The aim is to find the pressure at which NbC (rock salt) has a Young's modulus of 524 GPa, within 2 GPa. Each run is a PBEsol calculation in Quantum ESPRESSO 7.5. The available settings are 0, 2.5, 5 and 7.5 GPa, and runs at any other setting are not possible.

Run 1, at 7.5 GPa: 558 GPa. Because the first run sat at the edge of the range and its value was too high, the search can only move in one direction. 5 GPa is next and yields 547 GPa. From the last two runs, a linear estimate gives roughly −0.2 GPa. The closest setting that can be used is 0 GPa. It yields 525 GPa. That meets the target of 524 GPa. Search complete.